We seek the biaxial strain in the (010) plane at which Y2TaNbO8 (C2) has a density of 6.54 g/cm³. A deviation of 0.02 g/cm³ is accepted. The density is calculated with PBEsol, using VASP 6.6.1. Runs are possible at -2.4, -1.2, 0, +1.2 and +2.4 %, and at no other setting.

At 0 %, the starting point, the value is 6.64 g/cm³. The current value is too high. We recall that stretching a crystal usually lowers its density. This points to +2.4 % as the next setting, and the calculation gives 6.45 g/cm³.

On a linear estimate, the target lies at about +1.3 %. The nearest setting we can use is +1.2 %. There the value is 6.54 g/cm³. The result is close enough to 6.54 g/cm³. The search is complete after three runs.